The question is at which biaxial strain in the (0001) plane the mean nearest-neighbour distance of ScGa2InO6 (R3) reaches 1.9486 Å, within 0.0009 Å. I answered it with LDA calculations in VASP. You can't pick an arbitrary value here. Runs are possible only at -1.5, -1, -0.5 and 0 %.

A first calculation at 0 % comes out at 1.9548 Å. The value so far is too high. Since stretching a crystal usually moves its atoms apart, the next setting to try is -1 %, and that gives 1.9460 Å.

Fitting a straight line to the last two runs suggests -0.70 %. The closest setting on offer is -0.5 %, and the result is 1.9503 Å. No setting hits the target. The neighbouring settings -1 % and -0.5 % give results on either side of 1.9486 Å, but neither is within the tolerance. The closer one is -0.5 %, with 1.9503 Å. A straight line between the two results reaches 1.9486 Å at about -0.70 %.